Using GPAW and r2SCAN, we sought the pressure at which the change in volume per atom of Rb2HgF4 (I4/mmm) comes to -4.47 %, with a tolerance of 0.20 %. We can run at 0.5, 1, 1.5 and 2 GPa and at no other setting.

A first calculation at 0.5 GPa yields -1.25 %. Since the first run was already at an end of the range and came out too high, all remaining settings lie on one side. 1.5 GPa is next and gives -3.44 %. A straight line through the last two runs reaches the target near 1.97 GPa. The nearest available setting, 2 GPa, gives -4.43 %. The result is within tolerance, which ends the search after three runs.